A step-by-step search among crystals that contain bismuth for a target band gap

In this example we search among 11 crystals that contain bismuth. The goal is a band gap of 1.2 eV, within 0.1 eV. We run HSEsol calculations in VASP, one candidate after another. Keep in mind how the structures were prepared. They were relaxed earlier with r2SCAN. Here are the candidates with their mean atomic mass. These values are known in advance.

| candidate | mean atomic mass (u) |
|---|---|
| Ga2BiSe4 (P4/nnc) | 94.90 |
| CuBiSe2 (R-3m) | 107.62 |
| ScGeBiTe2S2 (Imm2) | 92.27 |
| SrBiIO2 (Cmcm) | 91.10 |
| Ag3Bi2SbS6 (P-3m1) | 87.97 |
| ZnBiS (Pnma) | 102.14 |
| CaCdBiF (P4/nmm) | 95.12 |
| TaPb2BiO6 (Pmm2) | 90.03 |
| LiHfTiBiO6 (F-43m) | 53.83 |
| TaNb3Bi2As2 (Pmm2) | 128.43 |
| BiVO4 (I4_1/amd) | 53.99 |

For crystals that contain bismuth, a higher mean atomic mass mostly goes with a smaller band gap. Earlier results show this. It helps us pick the next candidate.

Let us begin with BiVO4. Its band gap is 3.7 eV. The value lies above the target. The next candidate should have a higher mean atomic mass. ScGeBiTe2S2 has 92.27 u, and it gives 0.0 eV. A linear estimate from the last two results places the target near a mean atomic mass of 79.85 u. The closest remaining candidate is Ag3Bi2SbS6, at 87.97 u, giving 0.7 eV. After three runs, the search has not found the crystal it was looking for. The search rule and the results so far both point to a mean atomic mass between 53.99 u and 87.97 u. We checked the remaining candidates against this range. None of them falls inside it. For comparison, the closest result was 0.7 eV, for Ag3Bi2SbS6.